# Finding the strain along [001] under uniaxial stress that gives Mg2CuGeO4 (Cm) a chosen transverse strain

For Mg2CuGeO4 (Cm), a transverse strain of 0.183 % is targeted, with a tolerance of 0.030 %. The strain along [001] under uniaxial stress is varied, and each setting is calculated with optB88-vdW in SIESTA. The available runs cover the settings -1.5, -0.75, +0.75 and +1.5 %. No other setting can be run.

The initial setting is -1.5 %. It gives 0.386 %.

It is known that a crystal that is stretched in one direction usually shrinks across it. With the current value too high, this fixes the side on which the next setting lies. The run at -0.75 % gave 0.176 %.

This result lies within the tolerance, so the search ends here.